We ask at which biaxial strain in the (0001) plane the minimum direct gap of AlGaSbAs (P3m1) reaches 0.26 eV, within 0.01 eV. We answer this with PBE+D4 calculations in VASP 6.6.1. Calculations are available only at -2, -1, 0, +1 and +2 %.

The initial setting is 0 %. It yields 0.29 eV. This value is too high. One run does not show the direction, so we try +1 %. It gives 0.22 eV. No available setting meets the target. The neighbouring settings 0 % and +1 % bracket 0.26 eV, but both miss the tolerance. 0 % comes closest and gives 0.29 eV. A straight line between the two results crosses the target near +0.4 %.